Picking one of the crystals that contain oxygen by its density

The question here is which of 11 crystals that contain oxygen has a density of 6.66 g/cm³, within 0.20 g/cm³. The density is calculated with PBEsol in CP2K 2026.2, one candidate at a time. We already know the mean atomic mass of all the candidates. They are listed here:

```
candidate          mean atomic mass (u)
Zr3TiO8 (I-42m)                      37
SrHfO3 (P4mm)                        63
YV2AlO8 (I-4)                        29
SrCaTi2O6 (I-42m)                    32
HfTiO4 (I4_1/amd)                    48
AlInO3 (R32)                         38
Rb2KVO8 (I-42m)                      32
SiO2 (Ima2)                          20
ScGaO3 (R3c)                         33
TaNbO4 (Cmmm)                        56
Bi2SeO2 (I4/mmm)                    106
```

In earlier results for crystals that contain oxygen, the ones with a higher mean atomic mass were mostly also the ones with a higher density, and that guided the order of the search. The first candidate was SrCaTi2O6, with a density of 4.61 g/cm³. The result lies below the target. The next candidate was HfTiO4, with a higher mean atomic mass of 48 u, and it gave 6.72 g/cm³. Since that is close enough to 6.66 g/cm³, this crystal is the one the search was meant to find, and the search ends after two runs.